# Finding the strain along [100] under uniaxial stress at which Zn8Cd2TeSeS8 (Pm) reaches a target band gap

To locate the strain along [100] under uniaxial stress at which Zn8Cd2TeSeS8 (Pm) attains a band gap of 0.599 eV within 0.007 eV, we performed PBEsol calculations in VASP at several settings. Runs are available at -1.5, -0.75, 0, +0.75 and +1.5 % and at no other setting.

We begin at 0 %, where the calculation yields 0.565 eV. Because the value is too low and the direction of the change is not yet known, a second calculation is carried out at +1.5 %, giving 0.493 eV. Fitting a straight line to the last two results suggests a setting of about -0.71 %. The run at -0.75 %, which is closest to this estimate, gives 0.600 eV. The target of 0.599 eV is thus met within the tolerance, which concludes the search.